The question: at which pressure does the mean nearest-neighbour distance of ZnCd3Pb2Se6 (P4/mmm) reach 2.752 Å, within 0.001 Å? Calculations with r2SCAN in the unnamed code answer it. Runs are available only at 0, 0.5, 1, 1.5 and 2 GPa.

First run: at 1 GPa, the result is 2.757 Å. So far the value is too high. We know that pressure usually brings the atoms closer together. The search therefore moves to 1.5 GPa. The result is 2.752 Å. The target was 2.752 Å. This result lies within the tolerance, so we stop after two runs.